We seek, among 15 crystals of two elements, a crystal with a minimum direct gap of 9.6 eV to within 0.4 eV. Each candidate is calculated in turn with sX-LDA, using VASP. Before these calculations were made, the structures had been relaxed with a different method, r2SCAN. What is known in advance is the mean atomic mass of each candidate, set out below.

| candidate | mean atomic mass (u) |
|---|---|
| HgTe (P3_221) | 164.09 |
| MgC2 (rutile) | 16.11 |
| AlAs (zinc blende) | 50.95 |
| CdTe (zinc blende) | 120.00 |
| AlAs (wurtzite) | 50.95 |
| CaF2 (Pnma) | 26.02 |
| AlAs (P4_2/mnm) | 50.95 |
| CaF2 (P6_3/mmc) | 26.02 |
| HgS (P3_221) | 116.33 |
| CaF2 (rutile) | 26.02 |
| HgS (R3m) | 116.33 |
| HgS (P4_2/mnm) | 116.33 |
| InN (R3m) | 64.41 |
| GaSb (zinc blende) | 95.74 |
| CaF2 (fluorite) | 26.02 |

Earlier results for crystals of two elements show that those with a higher mean atomic mass mostly have a smaller minimum direct gap. This guides the choice among the candidates.

The first candidate is HgS (P3_221), whose minimum direct gap comes out as 2.0 eV. Being too low, this points towards a lower mean atomic mass. The candidate CaF2 (Pnma), with a mean atomic mass of 26.02 u, gives 10.0 eV. This meets the target 9.6 eV within the tolerance, and the search among the crystals concludes after two runs.